Which strain along [001] under uniaxial stress gives YScIn2N4 (Pmmm) the minimum optical phonon frequency I want

This page records a search for the strain along [001] under uniaxial stress that brings the minimum optical phonon frequency of YScIn2N4 (Pmmm) to 110 cm⁻¹ (tolerance 1 cm⁻¹), using PET-MAD-S 1.6 in UPET. Runs are possible at 0, +1, +2 and +3 % and at no other settings.

I started at +3 %, which gives 104 cm⁻¹. Since the starting setting was already an extreme one and the result was too low, I could only move in one direction. The next run, with +1 %, gives 110 cm⁻¹. This meets the target of 110 cm⁻¹ within the tolerance, and I stopped after two runs.